**The isotropic strain needed for a given volume per atom of SrTiO3 (cubic perovskite)**

The aim is to find the isotropic strain that brings the volume per atom of SrTiO3 (cubic perovskite) to 12.10 Å³, to within 0.05 Å³. Each run is a calculation with LDA in the unnamed plane-wave code. Calculations are available only at 0, +0.6, +1.2, +1.8, +2.4 and +3 %.

The calculation at 0 %, the first in the series, gives 11.45 Å³.

So far the value is too low. It is known that a stretched lattice has more volume per atom, and this points to +1.8 % as the next setting. The calculation there gives 12.08 Å³. The target is reached within the tolerance, and the search finishes here.